The aim was to find which of 10 crystals that contain arsenic has a band gap of 0.84 eV to within 0.07 eV. Candidates were calculated one after another with GPAW at the r2SCAN level. The atomic positions and cell parameters had been optimized with PBEsol before these calculations were performed. Values of the mean atomic mass, available for all candidates beforehand, are collected below.

| candidate | structure | mean atomic mass (u) |
|---|---|---|
| AlBBiAs | P3m1 | 80.4 |
| CuAsS | Pnma | 56.8 |
| BaCaLi2As2 | P-3m1 | 56.9 |
| In7SbAs2P4 | Cm | 85.7 |
| Al3As2P | Imm2 | 43.6 |
| Al3GaAsP3 | R3m | 39.8 |
| HgBiAs | R3m | 161.5 |
| Al2Ga2AsP3 | Pm | 45.2 |
| AlGaAsP | Pm | 50.7 |
| Al2In3As5 | Imm2 | 77.3 |

For crystals that contain arsenic, earlier results indicate that the band gap is mostly smaller when the mean atomic mass is higher. This relation was applied in selecting the candidates.

The first candidate was Al2Ga2AsP3, for which a band gap of 1.60 eV was obtained. The value being above the target, the next candidate was AlBBiAs, which has a higher mean atomic mass (80.4 u). It gave 0.00 eV. Fitting a straight line to the last two results pointed to a mean atomic mass of about 61.9 u. Next was BaCaLi2As2, with 56.9 u, the nearest available. Result: 0.88 eV. Since this result lies within the tolerance, the search was concluded with this crystal.